We look for the strain along [001] under uniaxial stress at which In2AsP (P-4m2) has a mean nearest-neighbour distance of 2.568 Å (to within 0.001 Å), using LDA in CP2K 2026.2. Runs can be performed at 0, +1.5, +3 and +4.5 %, but not at any intermediate setting.

We start at 0 %, which gives 2.560 Å. The value we have is too low, and stretching a crystal usually moves its atoms apart. This places the next run at +3 %, which returns 2.568 Å. This matches the target of 2.568 Å within the tolerance, so the search ends.